Among 9 crystals that contain tellurium, we look for a minimum direct gap of 0.410 eV, allowing a tolerance of 0.040 eV. The minimum direct gap is computed with optB88-vdW in VASP, one candidate at a time. Prior to these calculations, the structures were relaxed with PBE+D3(BJ).

For all candidates, the mean atomic mass is known in advance, as given in the following table.

```
candidate           mean atomic mass (u)
MoTeSe (P6_3mc)                    100.8
As2Te3 (C2/m)                      106.5
Ga8TeSe7 (P3m1)                     77.4
CdMoTeO6 (P-42_1m)                  48.0
W2TeSe3 (P3m1)                     122.0
Mo2TeSe3 (P3m1)                     92.7
BiSb3Te2Se4 (Pm)                   114.5
W3MoTe2Se6 (Pmm2)                  114.7
BiSbTe2Se (R3m)                    133.0
```

Among crystals that contain tellurium, a higher mean atomic mass has mostly gone together with a smaller minimum direct gap in earlier results, and the choice of candidates is guided by this.

The search begins with BiSb3Te2Se4. Its minimum direct gap is 0.262 eV. The result lies below the target. Moving to a lower mean atomic mass, we calculate As2Te3 (mean atomic mass 106.5 u) and find 0.425 eV. With this result, the crystal sought has been found, after two runs in total.